## Searching over the pressure for a chosen band gap of H4CSN2 (P2_1/c)

At what pressure does H4CSN2 (P2_1/c) get a band gap of 5.7 eV, within 0.1 eV? Calculations with HISS in the unnamed plane-wave code answer that. Before these runs, all structures were relaxed with HSE06+D3. Runs were only possible at 0, 2, 4 and 8 GPa, so the answer is limited to those points.

The first run, at 2 GPa, gives 5.9 eV.

To see which way to go from a value that is too high, a second run at 4 GPa is needed. It gives 5.7 eV. That meets the target: 4 GPa gives 5.7 eV, after two runs.